**Minimum direct gap of MgZnO2 (P-4m2) as a function of pressure**

Here the minimum direct gap of MgZnO2 (P-4m2) should come out at 2.059 eV, within 0.020 eV. The unknown is the pressure. We search for it with LDA runs in CP2K. Calculations can be run at 0, 5, 10 and 15 GPa, and at no other setting.

Run one, at 0 GPa, returns 1.830 eV.

The first setting was the outermost one available. Its value was too low. So the remaining choices all lie on one side. We try 10 GPa next and obtain 2.068 eV. This is within the tolerance, so the search ends.